This search asks which of 12 crystals of space group P-6m2 that contain selenium has a formation energy of −0.0909 eV/atom, within 0.0200 eV/atom. We calculate the formation energy with rVV10 in the unnamed plane-wave code, one candidate at a time.

From earlier calculations, the volume per atom of every candidate is known:

\begin{tabular}{lr}
\hline
candidate & volume per atom (Å³) \\
\hline
HgPbSe2 & 36.5 \\
WMoSe4 & 21.4 \\
WSeS & 19.9 \\
WMoSe2S2 & 19.9 \\
MoSeS & 19.9 \\
Ti3MoSe8 & 22.4 \\
InSe & 30.7 \\
GaHgSeS & 27.7 \\
PtMoSe4 & 22.1 \\
WSn3Se4S4 & 23.5 \\
MoTeSe & 23.8 \\
GePbSe2 & 34.5 \\
\hline
\end{tabular}

This trend holds for crystals of space group P-6m2 that contain selenium in earlier results: as the volume per atom gets larger, the formation energy mostly gets higher. It guides which candidate comes next.

The first candidate is MoSeS, with a formation energy of −0.7697 eV/atom.

Too low, so we choose HgPbSe2, whose volume per atom is larger at 36.5 Å³. Its result is −0.0979 eV/atom.

With this result inside the tolerance, the search is complete.